Among 13 crystals that contain tantalum we look for a crystal whose minimum direct gap is 3.71 eV to within 0.08 eV. Each candidate is calculated separately with PBEsol, using SIESTA 5.4.2. Before these calculations, the structures had been relaxed with a different method, LDA.

Known mean atomic masses of the candidates:

| candidate | structure | mean atomic mass (u) |
|---|---|---|
| TaAlSi2O8 | I-4m2 | 32.7 |
| Sr2TaBiO6 | I4/m | 66.1 |
| LuTaSi2O8 | I-4m2 | 45.0 |
| YTaSi2O8 | I-4m2 | 37.8 |
| TaSn2BiO6 | I4/m | 72.3 |
| ScTaSi2O8 | I-4m2 | 34.2 |
| Ta2O5 | Cmmm | 63.1 |
| LaTaO4 | P2_1/c | 64.0 |
| YScTa2O8 | P2 | 52.0 |
| TaNbO5 | Pmn2_1 | 50.6 |
| Ba2TaBiO6 | I4/m | 76.1 |
| Ca2TaBiO6 | I4/m | 56.6 |
| YTaO4 | P2/c | 55.6 |

For crystals that contain tantalum, earlier results suggest that a higher mean atomic mass usually comes with a smaller minimum direct gap, so the choice follows that trend.

The search begins with Ta2O5, and the result is 2.70 eV.

The value is too low. Moving to a lower mean atomic mass, we calculate LuTaSi2O8, whose mean atomic mass is 45.0 u, and obtain 3.72 eV.

This crystal is the one sought, and the search ends.